Finding the biaxial strain in the (0001) plane that gives Hf3Ti2Ga3 (P6_3/mcm) the wanted density

Problem: at which biaxial strain in the (0001) plane does the density of Hf3Ti2Ga3 (P6_3/mcm) reach 9.500 g/cm³, to within 0.030 g/cm³? We answer this with r2SCAN calculations in VASP. Keep in mind that calculations are available only at -1.2, 0, +1.2 and +2.4 %, so the answer has to be one of these settings.

The calculation at −1.2 % comes out at 9.858 g/cm³. So far the result is too high. Recall that stretching a crystal usually lowers its density. Following that, we try +1.2 % next and obtain 9.505 g/cm³. That is close enough to the target of 9.500 g/cm³, and the search ends after two runs.